This search looks for the pressure that brings the lattice parameter b of MgZnSi2N4 (Pc) to 5.09 Å, with a tolerance of 0.01 Å, using PET-MAD-S 1.6 calculations run in UPET 0.3.1. Only the settings 0, 5, 10 and 20 GPa were available for the runs.

A first calculation at 10 GPa gives a value of 5.16 Å. With the value too high, the choice of the next setting follows from the fact that pressure usually shortens the lattice parameters. Accordingly, 20 GPa is tried next, and it yields 5.09 Å. This is within the tolerance of the target, so the search ends here.